### Finding the strain along [001] under uniaxial stress that gives Sb2Se3 (Pnma) a desired minimum direct gap

Suppose we need the minimum direct gap of Sb2Se3 (Pnma) to be 0.784 eV, within 0.005 eV. Calculations with PBE+D3(BJ) in GPAW 26.7.0 with local orbitals tell us which strain along [001] under uniaxial stress achieves this. Calculations are available only at the following settings: -4.5, -3, -1.5 and 0 %.

The search opens with a run at 0 %, which gives 0.839 eV. Starting at the limit of the range, the first run gave too high a value. The remaining settings all lie on one side of it. Of these, -3 % comes next. Its run gives 0.775 eV. The target lies between the results at -3 % and 0 %, so we try -1.5 %, which lies between them. It gives 0.801 eV. The two neighbouring settings -3 % and -1.5 % bracket the target of 0.784 eV, and neither comes within the tolerance. The nearer result belongs to -3 % and equals 0.775 eV. Drawing a straight line between the two results suggests that the target would be reached at about -2.5 %.